Task: pick out, from 10 crystals that contain platinum, one with a density of states near the Fermi level of 0.18 states/eV per atom (within 0.03 states/eV per atom). The density of states near the Fermi level comes from SG4 runs in VASP 6.6.1, one crystal per run.

Below is the volume per atom for each candidate. These values come from earlier calculations.

| candidate | structure | volume per atom (Å³) |
|---|---|---|
| Pt2B | Pnnm | 12.825 |
| Ti2Al2Cu2PdPt | P-4m2 | 14.089 |
| CdPt3 | Cu3Au type | 15.730 |
| AgPt3 | Cu3Au type | 15.223 |
| CoPtO2 | R-3m | 10.064 |
| CuPt7 | Fm-3m | 14.557 |
| Al3NiCuPt | Amm2 | 13.276 |
| Nb3Pt4 | I4/mmm | 16.207 |
| AlInPt6 | P4/mmm | 15.181 |
| HfAu7Pt | Imm2 | 17.003 |

Among crystals that contain platinum, a larger volume per atom mostly goes with a higher density of states near the Fermi level. We use this to choose the next candidate.

CuPt7 comes first. Its density of states near the Fermi level is 1.17 states/eV per atom.

A smaller volume per atom should bring the value down. So we try CoPtO2, at 10.064 Å³. The result is 0.19 states/eV per atom.

This is the crystal we were looking for.